# Adjusting the density of SrSnPb2 (P4/mmm) by pressure

The pressure is varied until the density of SrSnPb2 (P4/mmm) equals 8.59 g/cm³ to within 0.01 g/cm³. Each run is a calculation with r2SCAN in GPAW. Runs can be carried out at 0, 0.5, 1 and 1.5 GPa only.

At 0 GPa, the starting point, the calculation returns 8.49 g/cm³. With the value too low, the relation that pressure raises the density determines the side on which to continue. The run at 0.5 GPa returns 8.59 g/cm³. This is sufficiently close to 8.59 g/cm³, and the search concludes at this point.